This search targets an electron affinity of 3.9 eV, within 0.1 eV, among 14 films with (001) faces. Each candidate is calculated separately with PBE in GPAW.

The candidates and their band gap, as obtained in earlier calculations, are:

```json
[
  {"candidate": "ZnBi(001)", "crystal structure": "Pbca", "film": "8.5 Å", "band gap (eV)": 0.254},
  {"candidate": "Sr2ZrHfO6(001)", "crystal structure": "P2_1/c", "film": "11.7 Å", "band gap (eV)": 3.666},
  {"candidate": "WPbO4(001)", "crystal structure": "I4_1/a", "film": "12.2 Å", "band gap (eV)": 3.217},
  {"candidate": "ZrSiO4(001)", "crystal structure": "I4_1/a", "film": "10.6 Å", "band gap (eV)": 3.955},
  {"candidate": "KF(001)", "crystal structure": "rock salt", "film": "13.6 Å", "band gap (eV)": 5.174},
  {"candidate": "CdSe2(001)", "crystal structure": "Pa-3", "film": "6.7 Å", "band gap (eV)": 0.805},
  {"candidate": "Ba2HfO4(001)", "crystal structure": "I4/mmm", "film": "20.4 Å", "band gap (eV)": 2.751},
  {"candidate": "RbI(001)", "crystal structure": "–", "film": "8 Å, Rb at the surface", "band gap (eV)": 3.815},
  {"candidate": "MgF2(001)", "crystal structure": "Pa-3", "film": "5.0 Å", "band gap (eV)": 5.688},
  {"candidate": "Si(001)", "crystal structure": "C2/m", "film": "11.1 Å, H-capped", "band gap (eV)": 1.082},
  {"candidate": "TlI(001)", "crystal structure": "rock salt", "film": "3.6 Å", "band gap (eV)": 2.680},
  {"candidate": "LaInO3(001)", "crystal structure": "Pnma", "film": "11.5 Å", "band gap (eV)": 2.066},
  {"candidate": "SnF2(001)", "crystal structure": "P4_12_12", "film": "19.3 Å", "band gap (eV)": 3.302},
  {"candidate": "YVO4(001)", "crystal structure": "I4_1/a", "film": "5.7 Å", "band gap (eV)": 3.058}
]
```

For films with (001) faces, a smaller electron affinity has mostly been found together with a larger band gap, and the selection relies on this.

1. We start with SnF2(001), which gives 2.4 eV.
2. The result falls short of the target. We turn to Si(001), whose band gap is smaller at 1.082 eV, and obtain 3.9 eV.

This is the crystal sought, and the search ends after two runs.